**Selecting a crystal with a set band gap from crystals of space group Cm that contain sulfur**

The search covers 12 crystals of space group Cm that contain sulfur and looks for a band gap of 2.611 eV within 0.090 eV. Each candidate is calculated in turn with r2SCAN in the unnamed code. Geometries were relaxed with PBE in a preceding step. Each candidate is listed with its known mean atomic mass:

```
candidate   mean atomic mass (u)
Na4SiGeS6                   32.1
MgHgS2                      72.3
Ta3Se3S                    116.0
Cd10Te8SeS                 112.8
Ag4GeCS6                    59.0
Cd5Te4S                    110.5
Sn4TeSe2S5                  76.7
Mg7HgSe2S6                  45.1
ZnCd3Se2S2                  78.1
Ta3Se2S2                   109.3
In8TeSeS6                   82.3
Zn7HgSe2S6                  63.0
```

For crystals of space group Cm that contain sulfur, the band gap is mostly smaller where the mean atomic mass is higher, according to earlier results. The next candidate is chosen on this basis. Starting with Ta3Se3S, the result is 0.000 eV. Since the value is too low, the next candidate is Na4SiGeS6, whose mean atomic mass is lower (32.1 u). Result: 2.651 eV. This crystal is the one sought, and the search ends.